## Tuning the volume per atom of Zn3HgS4 (P3m1) by biaxial strain in the (0001) plane

The aim is to find the biaxial strain in the (0001) plane at which the volume per atom of Zn3HgS4 (P3m1) reaches 21.438 Å³, within 0.040 Å³. This is determined from Stillinger-Weber calculations in LAMMPS 22 Jul 2025. Only the following settings can be computed: -2, -1, 0, +1 and +2 %.

A first run at −2 % yields 20.657 Å³. So far the result is too low. It is known that stretching a crystal usually gives it more volume. This points to 0 % as the next setting, and it gives 21.057 Å³. From a straight line through the two latest points, the target lies at about +1.9 %. At +2 %, the nearest setting, the result is 21.464 Å³. With this result the target of 21.438 Å³ is met within the tolerance, after three runs in total.